Searching crystals of space group I-42m for a target formation energy

Which of 15 crystals of space group I-42m has a formation energy of -3.2152 eV/atom, within 0.1000 eV/atom? The formation energy is calculated with r2SCAN in VASP, one candidate at a time.

The table lists the volume per atom of every candidate, as known from earlier calculations.

```
candidate   volume per atom (Å³)
SrSn2PbO6                 13.422
HfSn3O8                   11.348
BaHfAl2O6                 10.674
ZnCu2GeSe4                21.784
CdCu2SnSe4                24.578
W3P                       14.578
ZnAg2GeS4                 21.415
SrCaHf2O6                 13.194
BaCaZr2O6                 13.986
BaCaRu2O6                 12.281
BeAg2SnSe4                24.467
Cu2AgPSe4                 21.744
YTi2AgO6                  11.217
LuScIn2O6                 12.832
ZnCdHg2Te4                33.554
```

Among crystals of space group I-42m, a larger volume per atom has mostly gone with a higher formation energy in earlier results, and the choice follows this.

For YTi2AgO6, tried first, the formation energy comes out at -2.9880 eV/atom. Too high, hence BaHfAl2O6, with volume per atom 10.674 Å³, which is smaller. It gives -3.2334 eV/atom. The result meets -3.2152 eV/atom within the tolerance, and this crystal is the one looked for.